We search 11 films that contain antimony for an electron affinity of 4.12 eV, within 0.03 eV, calculating one candidate at a time with PBEsol in PySCF 2.15.1. From earlier calculations, the band gap of each candidate is already known, and the values are listed below.

| candidate | crystal structure | film | band gap (eV) |
|---|---|---|---|
| CdSnSb2(11-20) | P3m1 | 9.2 Å | 0.303 |
| Al3Sb2P(110) | Cmc2_1 | 12.5 Å | 1.181 |
| InAlSb2(11-20) | R3m | 4.5 Å | 1.211 |
| Al5SbAs4(100) | I-4m2 | 4.1 Å | 1.318 |
| Sb4Te3S3(010) | Cm | 8.2 Å | 0.847 |
| Ge2Sb2Te5(110) | P-1 | 10.1 Å | 0.190 |
| Al2SbP(11-20) | P3m1 | 12.3 Å | 0.756 |
| AlSb(110) | zinc blende | 10.9 Å | 0.371 |
| Al2InSbAs2(010) | Imm2 | 8.5 Å | 0.487 |
| In5Sb2As3(110) | – | 11 Å, Sb at the surface | 0.375 |
| Al3SbAs2(010) | Imm2 | 18.6 Å | 0.423 |

To decide which candidate to try, we rely on earlier results for films that contain antimony, in which those with a larger band gap mostly have a smaller electron affinity. The first candidate is Ge2Sb2Te5(110), whose electron affinity comes out at 4.50 eV. The result is too high, so we pick Al2SbP(11-20), which has a larger band gap of 0.756 eV. Its calculation gives 4.11 eV. This crystal satisfies the target of 4.12 eV, which ends the search.